## Finding a crystal with a wanted effective electron mass among crystals of 6 elements

Among 8 crystals of 6 elements, we want one with an effective electron mass of 0.383 mₑ, accepting a deviation of up to 0.020 mₑ. The candidates are run one by one with PBEsol in VASP. We start from the band gap of each candidate, which earlier calculations provide:

```
candidate         structure  band gap (eV)
CsKAgBiI2Br4          I-4m2           0.84
AlGa2InSb2AsP            Cm           0.37
CsRbPb2IBr2Cl3         Pmm2           1.56
BaPbC2S2N2Cl2            Pm           2.77
BaCa2PbBiSbS           I4mm           0.32
BaCdC2S2N2Cl2            Pm           2.48
CaLi2MgAsPO8             P3           4.33
Ba2ZrHf2TiPb2O12       Fmmm           2.76
```

Among crystals of 6 elements, a larger band gap has mostly gone together with a larger effective electron mass in earlier results. That trend helps decide which candidate to try next. We started with BaPbC2S2N2Cl2, which gives 0.796 mₑ. The target lies lower, so we went to a crystal with a smaller band gap: AlGa2InSb2AsP, at 0.37 eV, which gives 0.043 mₑ. The last two results define a straight line that reaches the target at a band gap of about 1.45 eV. Among those left, CsRbPb2IBr2Cl3 is closest (1.56 eV), and its result is 0.239 mₑ. From a linear estimate through the last two points, the target corresponds to a band gap near 2.43 eV. The closest candidate left is BaCdC2S2N2Cl2, at 2.48 eV, which yields 0.713 mₑ. After four runs, we stop here without a suitable crystal. To meet the target of 0.383 mₑ, the band gap should lie between 1.56 eV and 2.48 eV, as both our results and the search rule indicate. No remaining candidate has band gap in that interval. The closest we came was CsRbPb2IBr2Cl3, with 0.239 mₑ.